The question is which of 12 crystals of two elements has an elastic constant C11 of 309.5 GPa, within 10.0 GPa. The elastic constant C11 is calculated for one candidate at a time with PBEsol in SIESTA.

The volume per atom of each candidate is known from earlier calculations and is listed below.

<table>
<tr><th>candidate</th><th>volume per atom (Å³)</th></tr>
<tr><td>SnO2 (I4_1/amd)</td><td>14.30</td></tr>
<tr><td>Mg2Pt (antifluorite)</td><td>20.08</td></tr>
<tr><td>BAs (zinc blende)</td><td>13.92</td></tr>
<tr><td>SbO2 (fluorite)</td><td>12.41</td></tr>
<tr><td>V2Se5 (I4/mmm)</td><td>33.65</td></tr>
<tr><td>ZnAu3 (R-3m)</td><td>16.47</td></tr>
<tr><td>SrSi2 (R-3m)</td><td>24.40</td></tr>
<tr><td>Nb3Au (Pm-3n)</td><td>17.42</td></tr>
<tr><td>ScBi (rock salt)</td><td>26.48</td></tr>
<tr><td>TaW (CsCl type)</td><td>16.58</td></tr>
<tr><td>TaNb (CsCl type)</td><td>17.64</td></tr>
<tr><td>La3Pb (Cu3Au type)</td><td>31.79</td></tr>
</table>

Among crystals of two elements, earlier results indicate that a larger volume per atom mostly goes with a lower elastic constant C11. The search uses this as a guide.

The first candidate is Mg2Pt, with a calculated elastic constant C11 of 119.8 GPa. As the value is too low, a candidate with a smaller volume per atom is selected, namely SbO2, with 12.41 Å³. Its result is 306.2 GPa. The result matches the target of 309.5 GPa within the tolerance, so this crystal is the one sought, found after two runs.